For Si (diamond), the strain along [111] under uniaxial stress is varied until the calculated volume per atom equals 20.229 Å³ within 0.020 Å³. All runs use r2SCAN in VASP. Only the following settings can be evaluated: -0.75, 0, +0.75 and +1.5 %.

The search begins at 0 %, which gives 20.122 Å³. At this stage the result is too low. It is known that stretching a crystal usually gives it more volume. The search therefore moves to +0.75 %, where the value is 20.222 Å³. The result agrees with the target of 20.229 Å³ within the tolerance, so no further runs are needed.